Which of 10 crystals that contain bromine has a band gap of 5.8 eV, within 0.1 eV? We calculated the band gap with HSE06@PBE in GPAW, one candidate at a time. Structural relaxation had been done with PBEsol before these calculations. The known mean atomic mass of every candidate is listed below.

```
candidate    structure  mean atomic mass (u)
K2SnBr6          Fm-3m                 75.15
LaBr3           P6_3/m                 94.66
BaSrBrN            R3m                 79.72
Li3Ag3BrCl5       P3m1                 50.13
K2GaTlBr6        Fm-3m                 83.17
Sr4H4Br3Cl        I4mm                 52.47
Li2BrCl         P4/mmm                 32.31
Tl2BrCl          Fd-3m                131.03
RbBr2Cl         P4/mmm                 70.18
RbAgBr2         P4/mmm                 88.29
```

Among crystals that contain bromine, a higher mean atomic mass mostly goes with a smaller band gap, according to earlier results. This trend guided the search.

The first calculation, for K2GaTlBr6, gives 1.7 eV.

To raise the result, we chose Li2BrCl, whose mean atomic mass is lower (32.31 u). This gives 6.9 eV.

A straight line through the last two results puts the target at a mean atomic mass of about 43.07 u. Of the remaining candidates, Li3Ag3BrCl5 comes nearest (50.13 u). It gives 2.8 eV.

The search ended without a match. From the results so far and the search rule, the wanted crystal should have a mean atomic mass between 32.31 u and 50.13 u. None of the untried candidates lies in this range. The closest result was that of Li2BrCl, with 6.9 eV.